**Selecting one of the films with (11-20) faces that contain arsenic by its electron affinity**

To find which of 10 films with (11-20) faces that contain arsenic has an electron affinity of 4.3 eV within 0.1 eV, candidates are calculated one at a time with PBE in PySCF. The table below lists the band gap of every candidate, taken from earlier calculations.

```
candidate          crystal structure                    film  band gap (eV)
Al2SbAs(11-20)                   R3m                  12.7 Å            0.7
Al2AsP(11-20)                   P3m1                  11.9 Å            1.6
AlGaSbAs(11-20)                 P3m1                   6.3 Å            0.4
AlGaAsN(11-20)                  P3m1                   3.6 Å            2.2
In2SbAs(11-20)                   R3m                   4.5 Å            1.3
InAs(11-20)                 wurtzite                   6.6 Å            1.1
GaInSbAs(11-20)                 P3m1                   4.4 Å            1.5
In2AsP(11-20)                   P3m1                  10.7 Å            1.0
AlIn2Sb2As(11-20)               P3m1                   9.0 Å            0.9
In4SbAsP2(11-20)                   –  9 Å, As at the surface            0.8
```

Earlier results for films with (11-20) faces that contain arsenic show that those with a larger band gap mostly have a smaller electron affinity. This guides the choice of the next candidate.

The first candidate is In2SbAs(11-20), with an electron affinity of 3.6 eV. That is too low, so a crystal with a smaller band gap comes next: AlGaSbAs(11-20), whose band gap is 0.4 eV. It gives 4.5 eV. On a straight line through the two latest results, the target corresponds to a band gap near 0.6 eV. Next is Al2SbAs(11-20), the closest of those left at 0.7 eV. It gives 4.2 eV. This crystal is the one that was looked for, so the search ends after three runs.